Finding the biaxial strain in the (010) plane that gives Ba3HfTi2O9 (Amm2) the wanted band gap

We looked for the biaxial strain in the (010) plane at which the band gap of Ba3HfTi2O9 (Amm2) comes to 2.998 eV, give or take 0.005 eV. All runs were done with r2SCAN in VASP 6.6.1. Keep in mind that results exist only at -2.25, -1.5, -0.75 and 0 %.

The search begins at -2.25 %, with a result of 2.876 eV. At the end of the range, the first run gave a value that is too low. That leaves settings on one side only. Next is -1.5 %, which gives 2.928 eV.

From the last two runs, a linear estimate gives roughly -0.49 %. The next run is at -0.75 %, the nearest available, and gives 2.983 eV. Since the last step helped but not enough, we push on to 0 %, which gives 2.995 eV. That is within the tolerance, so the search stops here.